Screening sheets that contain tellurium for a given value of minimum direct gap

Which of 10 sheets that contain tellurium has a minimum direct gap of 0.72 eV, within 0.03 eV? The minimum direct gap is calculated with r2SCAN+D3(BJ) in VASP 6.6.1, one candidate at a time.

For each candidate, the mean nearest-neighbour distance is already known from earlier calculations and is given below.

```json
[
  {"candidate": "MoTe4Br", "form": "single layer", "mean nearest-neighbour distance (Å)": 2.76},
  {"candidate": "GaInTe2", "form": "parallel, Te over a hollow", "mean nearest-neighbour distance (Å)": 2.68},
  {"candidate": "BiSbTe2Se", "form": "parallel, Te over Se", "mean nearest-neighbour distance (Å)": 3.01},
  {"candidate": "Ga2TeS", "form": "2 layers", "mean nearest-neighbour distance (Å)": 2.46},
  {"candidate": "Sb4Te5Se", "form": "single layer", "mean nearest-neighbour distance (Å)": 2.99},
  {"candidate": "Hg4TeSO8", "form": "2 layers", "mean nearest-neighbour distance (Å)": 1.81},
  {"candidate": "Ga3In3Te2Se4", "form": "single layer", "mean nearest-neighbour distance (Å)": 2.56},
  {"candidate": "MoTeSe", "form": "4 layers", "mean nearest-neighbour distance (Å)": 2.60},
  {"candidate": "Bi2TeSe2", "form": "parallel, Se over Te", "mean nearest-neighbour distance (Å)": 2.94},
  {"candidate": "InBiTe2Se", "form": "single layer", "mean nearest-neighbour distance (Å)": 2.95}
]
```

Since earlier results for sheets that contain tellurium show that those with a larger mean nearest-neighbour distance mostly have a smaller minimum direct gap, the mean nearest-neighbour distance of each candidate offered a guide to where its minimum direct gap would lie.

Sb4Te5Se is calculated first. Its minimum direct gap is 0.99 eV.

With the value too high, a candidate with a larger mean nearest-neighbour distance follows. BiSbTe2Se, whose mean nearest-neighbour distance is 3.01 Å, gives 0.72 eV.

The search ends here, as this crystal is the one that was looked for.